Runs with PET-OMat-S in UPET 0.3.1 are used to find the pressure at which ZrHf2SnO8 (Cmmm) reaches a lattice parameter a of 6.8536 Å. A deviation of up to 0.0040 Å is accepted. Calculations are available only at 0, 1.5, 3 and 6 GPa.

The starting point is 0 GPa. There the value is 6.8727 Å. A result that is too high calls for a change of setting. The change is chosen because pressure usually shortens the lattice parameters. 3 GPa is taken next. It yields 6.8300 Å.

The straight line through the last two points gives 1.3 GPa. The nearest possible setting is 1.5 GPa. There the value is 6.8509 Å. The result matches the target of 6.8536 Å within the tolerance. No further run is needed.